The task is to find which of 14 crystals that contain tin has a minimum direct gap of 2.781 eV, within 0.200 eV. Single-candidate runs with HSE06 in VASP 6.6.1 are used. Structures: relaxed with PBEsol prior to the calculations reported here. Candidates and their known mean atomic mass:

| candidate | mean atomic mass (u) |
|---|---|
| HfSi2SnO8 (I-4m2) | 40 |
| SiSn (P6_3/mmc) | 73 |
| GeSn3O8 (Immm) | 46 |
| WSnO5 (Pm) | 55 |
| Si4GeSn (Imm2) | 51 |
| SrSnO2 (P2_1/m) | 60 |
| CdSnBiP (R3m) | 118 |
| Ca2TiSnO6 (P4/mmm) | 34 |
| SrCaSn2O6 (Fm-3m) | 46 |
| SnPb2Se3 (P-3m1) | 128 |
| CaTi2SnO6 (P4mm) | 35 |
| Cu2HgSnSe4 (I-4) | 95 |
| Ta2Sn2Pb4O13 (Imm2) | 78 |
| Ba2ZrSnO6 (Fm-3m) | 58 |

For crystals that contain tin, earlier results indicate that the minimum direct gap is mostly smaller when the mean atomic mass is higher. This is used to select candidates.

Run 1: WSnO5, minimum direct gap 1.973 eV. Too low. Moving to a lower mean atomic mass, HfSi2SnO8 (40 u) is calculated next and gives 4.631 eV. A straight line through the previous two results gives a mean atomic mass of about 50 u for the target. Next is Si4GeSn (51 u), the nearest remaining, with 0.943 eV. Below target, so the next choice is GeSn3O8, with a lower mean atomic mass of 46 u. It yields 2.821 eV. This meets the target within the tolerance, and the search among the crystals ends here.